Of 11 films with (11-20) faces that contain tellurium, which reaches an electron affinity of 3.9 eV, within 0.1 eV? Calculations with PBE0@PBE in GPAW answer this, one candidate at a time. Geometries come from a prior relaxation with PBE. The band gap of each candidate, known from earlier calculations, is listed below.

```
candidate           crystal structure                     film  band gap (eV)
ZnCd3Te2Se2(11-20)               P3m1                   11.1 Å            2.6
MgHgTeSe(11-20)                   R3m                   13.5 Å            2.3
GeTe(11-20)                       R3m                    6.3 Å            1.7
MgZnTe2(11-20)                   P3m1                   13.4 Å            3.3
Zn3TeSeS(11-20)                  P3m1                    8.2 Å            3.3
MgCdTe2(11-20)                    R3m                   13.9 Å            3.0
SrCaTeS(11-20)                    R3m                    4.4 Å            3.9
Ge2PbTe3(11-20)                     –  13 Å, Pb at the surface            1.5
Mg3TeSeS(11-20)                  P3m1                    4.3 Å            4.5
CdTe(11-20)                  wurtzite                   11.7 Å            2.7
BeCdTeSe(11-20)                  P3m1                   12.5 Å            3.0
```

Among films with (11-20) faces that contain tellurium, those with a larger band gap have mostly had a smaller electron affinity in earlier results, and the search uses this.

The search starts with MgCdTe2(11-20), which gives 3.4 eV. The result lies below the target, so MgHgTeSe(11-20) is tried next, as its band gap is smaller (2.3 eV). It gives 3.8 eV. This is within the tolerance, and the search stops at this crystal after two runs.